To find the biaxial strain in the (001) plane at which the density of BaSrTi2O6 (Fm-3m) is 5.598 g/cm³, within 0.006 g/cm³, I ran a series of calculations with PBEsol in VASP 6.6.1. I should add that I can only run the calculations at 0, +0.5, +1 and +1.5 % and at nothing in between.

My starting point was 0 %, and the result there was 5.675 g/cm³.

Since the value was too high and stretching a crystal usually lowers its density, the sensible next step was +1 %. It gave 5.598 g/cm³. Since this lies within the tolerance, the search was complete after two runs.